The aim here is to find which of 10 crystals of space group C2/m that contain fluorine has a band gap of 5.59 eV within 0.20 eV, calculating the band gap with PBE in Quantum ESPRESSO for one candidate at a time. Earlier calculations give the formation energy of every candidate, and these values are collected in the following table.

```
candidate   formation energy (eV/atom)
Na2MnFeF6                      −2.3730
PtMoPb2F12                     −2.0941
K4LiAlF8                       −3.0322
Na2CrFeF6                      −2.3087
Cs4RbF5                        −2.6733
Na2VF6                         −2.8892
K4LiGaF8                       −2.7795
Li2Cu3F6                       −1.7327
K4LiInF8                       −2.7272
Li2Au3F6                       −1.3041
```

For crystals of space group C2/m that contain fluorine, previous results indicate that the band gap is mostly smaller when the formation energy is higher, and the search made use of this.

The first candidate is Cs4RbF5, whose band gap comes out as 5.33 eV. Being too low, the result leads to K4LiInF8, a candidate with a lower formation energy of −2.7272 eV/atom. Its calculation gives 4.08 eV. The value for K4LiInF8 runs counter to the rule of thumb and moves away from the target, so the formation energy alone does not settle the matter, and the search continues. Since the result lies below the target, the next candidate has a lower formation energy. It is K4LiAlF8, at −3.0322 eV/atom, and it gives 5.73 eV. That matches 5.59 eV within the tolerance, so this crystal is the one being looked for.